At which biaxial strain in the (001) plane does the minimum direct gap of Si2GeSn (Pmm2) come to 1.298 eV, within 0.020 eV? The following runs with B3PW91 in PySCF 2.15.1 settle this. The crystal structures were relaxed beforehand with r2SCAN, a different method from the one used for these values. In this workflow the setting can take the values 0, +1.5, +3 and +4.5 % and nothing in between.

The first run, at +1.5 %, gives 1.356 eV. Since the result is too high and a single point says nothing about the direction, we add a run at +4.5 %, which gives 1.092 eV.

The target lies between the results at +1.5 % and +4.5 %, so the next run is at +3 %, between the two. It gives 1.291 eV. Since this is close enough to 1.298 eV, within the tolerance, no further runs are needed. The search took three runs in total.